We want the biaxial strain in the (100) plane at which the in-plane stress of FeCo2Ni4Au (Pmm2) comes to 2.580 GPa, give or take 0.300 GPa. Calculations with EAM in LAMMPS should tell us. Keep in mind that the calculations can only be done at -2, -1, +1 and +2 %.

Our first run is at +1 %. It comes out at 1.380 GPa.

So far the result is too low. We know that more stretching needs more tensile stress, so that points to +2 % as the next setting. It gives 2.418 GPa.

Close enough to the target of 2.580 GPa, so we are done after two runs.